The goal is a density of 8.479 g/cm³ for LiAu2Sb2 (I4/mmm), within 0.020 g/cm³, by adjusting the pressure. The runs below were done with PBE in Quantum ESPRESSO 7.5. The set of settings is fixed at 0, 0.5, 1 and 1.5 GPa, and runs outside that set are not possible.

The first calculation is at 0 GPa and yields 8.317 g/cm³. Here it helps to recall that pressure raises the density. The value is currently too low, so the next run uses 1 GPa and gives 8.518 g/cm³. The target lies between the results at 0 GPa and 1 GPa, so the next run is at 0.5 GPa, between the two. It gives 8.416 g/cm³. Between the neighbouring settings 0.5 GPa and 1 GPa the result passes through 8.479 g/cm³, but neither run lands within tolerance, so no setting qualifies. The nearest is 1 GPa, giving 8.518 g/cm³. A linear estimate between the two places the target near 0.81 GPa.